I looked for the share of Ti replaced by Cr at which the density of Ti8CN3 (C222) comes to 6.26 g/cm³, within 0.10 g/cm³, using PBEsol in Quantum ESPRESSO. Settings other than 0, 12.5, 75 and 100 % cannot be run.

Run one, at 0 %: 4.83 g/cm³. With the first run at the limit of the range giving a value that was too low, every remaining setting lies on one side of it. Next in line was 75 %, which gave 6.31 g/cm³. That is within the tolerance of the target, so the search ends here.